At which biaxial strain in the (100) plane does the density of Si2GeN4 (Pm) come to 3.87 g/cm³, within 0.01 g/cm³? This is determined below with PBEsol in GPAW. The settings considered here are restricted to -1, -0.5, 0, +0.5 and +1 %.

At 0 %, a value of 3.92 g/cm³ is obtained. It is known that stretching a crystal usually lowers its density. With the current value too high, the calculation was therefore repeated at +0.5 %, which yielded 3.90 g/cm³. A straight line through the last two runs reaches the target at about +1.25 %. The nearest available setting, +1 %, gives 3.87 g/cm³. With this value, the target of 3.87 g/cm³ is met within the tolerance, so the search was ended after three runs.